Among 11 crystals of space group Cm, we seek one whose density is 4.95 g/cm³, within 0.10 g/cm³. Calculations with SevenNet-l3i5 in SevenNet check the candidates one at a time. The table below gives the mean atomic mass of each candidate, which is known in advance.

\begin{tabular}{lr}
\hline
candidate & mean atomic mass (u) \\
\hline
Rb6AlGaO6 & 50.39 \\
AlGa2InSe6 & 75.51 \\
CsRbGa6 & 79.59 \\
TaNb3P4 & 72.95 \\
ZrTa3Si8 & 71.56 \\
AlIn3P4 & 61.92 \\
Cd2Cu2SeS3 & 65.88 \\
AlGaIn3Sb5 & 105.00 \\
GaIn4Sb5 & 113.78 \\
LuZrAu2Pt2 & 175.05 \\
ZnCdHg4Te3Se3 & 133.32 \\
\hline
\end{tabular}

Earlier results give a useful hint, at least for crystals of space group Cm. The mean atomic masses and densities mostly move together. So a candidate with a higher mean atomic mass likely has a higher density. We start with ZnCdHg4Te3Se3. The result is 6.82 g/cm³. The result is above the target. We turn to a crystal with a lower mean atomic mass: GaIn4Sb5, at 113.78 u. Its result is 5.37 g/cm³. A linear estimate puts the ideal mean atomic mass at about 108.12 u. Among those left, AlGaIn3Sb5 is nearest with 105.00 u. It gives 5.16 g/cm³. To bring the value down, we need a lower mean atomic mass. CsRbGa6 has 79.59 u and gives 4.99 g/cm³. This is the crystal the search was looking for.